## Screening crystals that contain oxygen for a target density

This workflow searches 13 crystals that contain oxygen for a density of 6.8 g/cm³, accepting results within 0.2 g/cm³. Each candidate is calculated in turn with MACE-MPA-0+D3(BJ) in MACE. Each candidate's mean atomic mass has already been determined and is shown in the following table.

```
candidate,mean atomic mass (u)
SiGe2PbO8 (P3m1),42
AlGaIn2O6 (P-6m2),42
Ba3SrO8 (Immm),52
BaTiAl2O6 (R32),34
MgCO3 (R-3c),17
Ba2ZrPbO6 (Fm-3m),67
LaYAl2O6 (P4/mmm),38
MgZn2Be2O5 (Cm),25
Na2Si2O5 (P4/mmm),20
MgZnSn2O4 (P4/nmm),49
ZrSi2Ge4SnO16 (Cm),34
Sr2HfSnO6 (Fm-3m),57
HfZnCdGeO6 (R3),52
```

The search draws on a trend seen in earlier results for crystals that contain oxygen, where a higher mean atomic mass mostly comes with a higher density.

The search starts with Ba3SrO8. Its density comes out at 5.3 g/cm³. Since the value is too low, Ba2ZrPbO6 is tried next because of its higher mean atomic mass of 67 u. Its result is 7.1 g/cm³. The result lies above the target. We therefore move to a lower mean atomic mass and try Sr2HfSnO6 (57 u), which gives 6.9 g/cm³. The value is close enough to 6.8 g/cm³, so this is the crystal required.